# Search among crystals of space group I4/mmm that contain iodine for a target volume per atom

Sought: one of 11 crystals of space group I4/mmm that contain iodine with a volume per atom of 42.616 Å³, within 0.700 Å³. Candidates are calculated one at a time with r2SCAN in the unnamed code.

The candidates and their known mean atomic mass are as follows.

```
candidate    mean atomic mass (u)
CsAuI3                     142.12
Cs2PdI2Br4                 105.07
K2Na2I2O                    56.28
K2Na3I5                     78.17
CsK3I2Cl2                   71.86
Na2PdI2Br4                  80.65
Cs2Pb2I5Br                 139.46
Cs3KI2Cl2                   95.32
Cs2Pb2IBr5                 120.66
K4IBr2Cl                    59.82
MgHf4ZnI2N6                 81.53
```

Earlier results for crystals of space group I4/mmm that contain iodine show that a higher mean atomic mass mostly goes with a larger volume per atom. This guides the choice of candidates.

Starting with K4IBr2Cl gives a volume per atom of 32.651 Å³. The result lies below the target, so MgHf4ZnI2N6 is tried next, as its mean atomic mass is higher (81.53 u). It gives 14.985 Å³. Contrary to the rule of thumb, the result for MgHf4ZnI2N6 moved away from the target, which shows that mean atomic mass is not all that counts. Since the value lies below the target, the search moves to a higher mean atomic mass and takes CsAuI3 (142.12 u), which yields 42.859 Å³. This meets the target within the tolerance, so the search ends here with this crystal.